**Target minimum direct gap of WMoS4 (P-6m2): scan over pressure**

We searched for the pressure that brought the minimum direct gap of WMoS4 (P-6m2) to 1.647 eV, within 0.010 eV, using TPSS calculations in Quantum ESPRESSO. Structural relaxation had been carried out earlier with PBE+D3(BJ), and the relaxed structures were used as given. Calculations were possible only at 0, 1.5, 3 and 6 GPa, so the search was restricted to these settings.

A first run was made at 0 GPa. It gave 1.540 eV. The first result, obtained at the end of the available range, was too low. Only one direction was left to search, and 1.5 GPa was tried next. It gave 1.577 eV. A straight line through the last two runs reached the target at about 4.3 GPa. The nearest available setting was 3 GPa, which gave 1.611 eV. From the last two runs, a linear estimate placed the target near 4.6 GPa. We used the closest available setting, 6 GPa, and obtained 1.675 eV. The target of 1.647 eV lay between the results for 3 GPa and 6 GPa, but neither came within the tolerance. The closest was 6 GPa, with 1.675 eV. A straight line between the two results reached the target at about 4.7 GPa.